Among 14 crystals of space group C2/m, which reaches an effective electron mass of 0.30 mₑ to within 0.01 mₑ? SIESTA 5.4.2 calculations with PBE+D3(BJ), one candidate at a time, will tell.

The band gap of each candidate is known from earlier calculations:

```
candidate    band gap (eV)
In2Si2O7             2.578
InAuCl4              0.914
ZnCd3Cl8             3.681
MgCdS10              0.481
Ba2LaSbO6            3.315
GaAgCl4              1.918
MgCdCl4              3.978
HgH4C4N2Cl2          2.316
K4AgAuP2             1.117
GaCuCl4              0.723
LuAl2GaO6            3.245
MgZn2SnO4            1.071
RbK5Br6              4.508
RbK5I6               4.054
```

The band gap serves as a guide here, since earlier results for crystals of space group C2/m show that a larger band gap mostly comes with a smaller effective electron mass. First run: InAuCl4, giving 0.47 mₑ. Above the target. Next is K4AgAuP2, whose band gap is larger at 1.117 eV, with a result of 0.30 mₑ. The crystal fits the target 0.30 mₑ. The search is finished.